Goal: the pressure at which AlGaO3 (R-3) has a volume per atom of 9.104 Å³, within 0.020 Å³. Calculations with PBE in Quantum ESPRESSO. Only 0, 4, 8 and 12 GPa are available as settings.

At 0 GPa the result is 9.425 Å³. So far the value is too high. It is known that pressure lowers the volume per atom, so the next run uses 8 GPa and gives 9.103 Å³. The target of 9.104 Å³ is met within tolerance, so the search stops here. By interpolation between runs, 9.104 Å³ itself lies at about 7.98 GPa.